Volume per atom of CuSe (P6_3/mmc) as a function of biaxial strain in the (0001) plane

We want the biaxial strain in the (0001) plane at which CuSe (P6_3/mmc) has a volume per atom of 20.377 Å³, with a tolerance of 0.050 Å³. Each run is a PBEsol calculation in VASP 6.6.1. For this question, the set of allowed settings is fixed: 0, +1, +2 and +3 %.

Starting at 0 %, the calculation gives 19.451 Å³. At this point the result is too low. It is known that stretching a crystal usually gives it more volume. Applying this, the next setting is +2 %, and the run gives 20.070 Å³. The linear estimate from the last two runs is about +3.0 %. At +3 %, the nearest available setting, the result is 20.388 Å³. This result is within the tolerance, and the search ends after three runs.